One candidate at a time, HSE06 calculations in the unnamed code give the effective hole mass of 9 crystals that contain arsenic, with the aim of reaching 0.167 mₑ within 0.003 mₑ.

Earlier calculations provide the band gap for every candidate, as listed in the table.

| candidate | structure | band gap (eV) |
|---|---|---|
| ZnAlGaSiAs4 | I-4 | 1.9 |
| MgSnAsP | R3m | 0.4 |
| Ga6As5N | P31m | 0.5 |
| Ga2AsP | P2_1/m | 1.1 |
| Al5InAs6 | C222 | 2.1 |
| MgAs2O6 | C2/m | 4.6 |
| ZnAl2SiAs4 | I-42m | 2.0 |
| Al5Ga3Sb4As4 | Cm | 0.7 |
| Al5Ga3As4P4 | Cm | 1.1 |

In earlier results for crystals that contain arsenic, a larger effective hole mass is mostly found together with a larger band gap. This helps in picking the next candidate.

Al5Ga3As4P4 is calculated first. Its effective hole mass is 0.244 mₑ. The result is too high. Turning to a smaller band gap, the next candidate is Al5Ga3Sb4As4 (0.7 eV), which gives 0.232 mₑ. The result lies above the target. The next candidate therefore has a smaller band gap: Ga6As5N, at 0.5 eV, which gives 0.168 mₑ. With this, the search has found the crystal it was looking for after three runs.